Calculations with PET-OMat-S in UPET were used to find, among 13 crystals of space group P4mm, one whose bulk modulus is 259.31 GPa, within 8.00 GPa. One candidate was calculated at a time.

For each candidate the mean nearest-neighbour distance was known beforehand from earlier calculations, as shown in the following table.

```
candidate    mean nearest-neighbour distance (Å)
CuAgIrRu                                    2.66
AlCuIrRu                                    2.57
MnFe2Ni7Pd2                                 2.52
Ca2Hg2SbAs                                  2.85
TaNbW2CN3                                   2.19
CdCoIrSi                                    2.52
Mn2Ni3Ir3                                   2.56
La2AlCo2As                                  2.63
Hf2V2SiGe                                   2.62
Al3CoCuPt                                   2.55
Cd2Fe3Co3C2                                 2.08
Ni2Pt2SiGe                                  2.37
ZrHf2MoN4                                   2.19
```

For crystals of space group P4mm, a larger mean nearest-neighbour distance has been found in earlier results to go mostly with a lower bulk modulus. The choice was guided by this. A value of 195.58 GPa was obtained for AlCuIrRu, the first candidate. To bring the result up, Ni2Pt2SiGe was taken next, as its mean nearest-neighbour distance of 2.37 Å is smaller. It gave 192.71 GPa. For Ni2Pt2SiGe, the result went the wrong way, which shows that the mean nearest-neighbour distance does not decide everything. The search was continued from there. To bring the result up, ZrHf2MoN4 was taken next, as its mean nearest-neighbour distance of 2.19 Å is smaller. It gave 253.81 GPa. This agrees with the target of 259.31 GPa within the tolerance, and the search was concluded with this crystal. In total, three runs were made.